# TiN (rock salt): the share of Ti replaced by In that gives a chosen density

This section asks which share of Ti replaced by In gives TiN (rock salt) a density of 8.05 g/cm³, within 0.20 g/cm³, and answers it with LDA calculations in GPAW 26.7.0. Calculations can be done at 0, 25, 50, 75 and 100 % and at no other setting.

Starting at 25 %, the result is 6.56 g/cm³. The result falls short of the target, and a single run gives no direction. A second run at 0 % yields 5.64 g/cm³. A linear estimate from the last two runs puts the target at about 65 %. The nearest available setting, 75 %, gives 8.03 g/cm³. The result lies close enough to 8.05 g/cm³, so the search stops after three runs.